Exercise: at which biaxial strain in its plane does the effective hole mass of CrMoO6 (single layer) reach 1.14 mₑ, within 0.01 mₑ? We answer this with calculations using r2SCAN in VASP 6.6.1. The runs can be done at -1, -0.5, 0, +0.5 and +1 %. No other settings are possible.

The first setting is 0 %. The value there is 1.19 mₑ. This is too high. One run does not show which way to go. So a second run is made at -1 %. It gives 1.10 mₑ. The last two runs define a straight line. On it, the target lies at roughly -0.56 %. The closest setting we can use is -0.5 %, which gives 1.14 mₑ. This meets the target of 1.14 mₑ within the tolerance. The search took three runs.